## Tuning the volume per atom of Al (fcc) by share of Al replaced by In

This section determines the share of Al replaced by In for which Al (fcc) has a volume per atom of 16.1 Å³, with a tolerance of 0.5 Å³. The calculations were done with VASP at the PBEsol level. Calculations are available only at the following settings: 0, 25, 50, 75 and 100 %.

A first calculation at 25 % yields 18.6 Å³.

As the value is too high and one run gives no direction, a second calculation is performed at 75 %, with the result 23.5 Å³.

Direction incorrect. The next run at 0 %, on the other side, gives 16.2 Å³.

This is within the tolerance, and the search ends.